This search finds the share of Ge replaced by Sn for which SiGe (Cm) reaches a lattice parameter b of 4.19 Å, with a tolerance of 0.02 Å. Runs use PBEsol in GPAW. The answer must come from runs at 0, 33.3, 66.7, 83.3 and 100 %, since these are the only settings that can be computed.

The first run, at 100 %, gives 4.23 Å.

The first run already used a setting at the end of the range, and its value came out too high. That leaves only the settings on one side of it, so the next run uses 83.3 %. It gives 4.18 Å. The target is met within the tolerance, which ends the search.